Matching a wanted volume per atom within crystals that contain aluminium

Out of 13 crystals that contain aluminium, which has a volume per atom of 21.0 Å³, within 0.6 Å³? I computed candidates one after another with PBE+D4 in CP2K 2026.2. The table gives the mean atomic mass, known beforehand for all candidates.

| candidate | mean atomic mass (u) |
|---|---|
| Al5In2Sb5P2 (Cm) | 73.9 |
| AlCuCl4 (P2/m) | 38.7 |
| Al2Cu (I4/mcm) | 39.2 |
| Al3Ga3PN5 (Cm) | 32.6 |
| Al2GaSb2As (P3m1) | 73.7 |
| AlGa7As7P (Cm) | 66.9 |
| Al2GaInN4 (Pm) | 36.8 |
| AlBP2 (Amm2) | 24.9 |
| AlSb (zinc blende) | 74.4 |
| GaAlAs2 (P-4m2) | 61.6 |
| Al4SbAsP2 (R3m) | 45.8 |
| AlBP2 (P-6m2) | 24.9 |
| AlGa3Bi2As2 (Cm) | 100.5 |

For crystals that contain aluminium, previous calculations show mean atomic mass and volume per atom mostly rising together: a higher mean atomic mass, a larger volume per atom. The choice follows from that.

Starting with AlBP2 (Amm2): 18.4 Å³. Fell short. Next, Al2GaInN4, whose mean atomic mass is higher at 36.8 u, gives 11.9 Å³. That went against the rule of thumb: Al2GaInN4 is further from the target, so more than the mean atomic mass matters. As the value fell short of the target, Al2GaSb2As, whose mean atomic mass is higher at 73.7 u, was calculated next and gave 27.1 Å³. A linear estimate from the last two points gives a mean atomic mass of about 58.9 u. GaAlAs2 (61.6 u) is nearest and gives 22.9 Å³. Above the target. A lower mean atomic mass is tried with Al4SbAsP2 (45.8 u), which gives 22.9 Å³. Since the value is too high, the next candidate is AlCuCl4, whose mean atomic mass is lower (38.7 u). Result: 20.8 Å³. This crystal fits, so the search stops.